# Finding the biaxial strain in the (001) plane that gives Cr3Rh (Pm-3n) the required in-plane stress

Target: an in-plane stress of 2.63 GPa for Cr3Rh (Pm-3n), within 0.50 GPa. Setting varied: biaxial strain in the (001) plane. Method: r2SCAN-L in VASP. Keep in mind that the calculations are available at -1, -0.5, +0.5 and +1 % and at no other settings.

At −1 %, the result is −5.02 GPa.

At this point the result is too low. It is known that more stretching needs more tensile stress. Following that, the next run uses +0.5 %, and the value there is 2.34 GPa. This falls inside the tolerance, so no further runs are needed. In total the search took two runs.